The search is for a crystal among 8 crystals of space group Fm-3m whose formation energy is -1.225 eV/atom, within 0.090 eV/atom. Candidates are calculated one at a time with SevenNet-l3i5 in SevenNet 0.13.0. Earlier calculations give the mean nearest-neighbour distance of each candidate, as listed below.

| candidate | mean nearest-neighbour distance (Å) |
|---|---|
| Sc2TiAlO6 | 2.01 |
| Sr2ZrHfO6 | 2.25 |
| V3Si | 2.56 |
| NaLaRu2O6 | 2.13 |
| TiAlBi2O6 | 2.07 |
| Tl3BiF6 | 2.54 |
| Li3Ag | 2.80 |
| LiRePb2O6 | 2.11 |

Earlier results for crystals of space group Fm-3m show that those with a larger mean nearest-neighbour distance mostly have a higher formation energy. This relation guides the choice among the candidates. The first candidate is V3Si, whose formation energy comes out as -0.388 eV/atom. Since the value is too high, Sr2ZrHfO6 is chosen next for its smaller mean nearest-neighbour distance of 2.25 Å. It yields -3.279 eV/atom. A linear estimate from the last two results places the target near a mean nearest-neighbour distance of 2.47 Å. The closest remaining candidate is Tl3BiF6, at 2.54 Å, which yields -2.018 eV/atom. Across three runs, the search narrowed the mean nearest-neighbour distance of the wanted crystal to the interval from 2.54 Å to 2.56 Å, as the results and the guiding rule require. The candidate list holds no untried crystal in that interval, and the search ends without a result. The closest value obtained was that of Tl3BiF6, -2.018 eV/atom.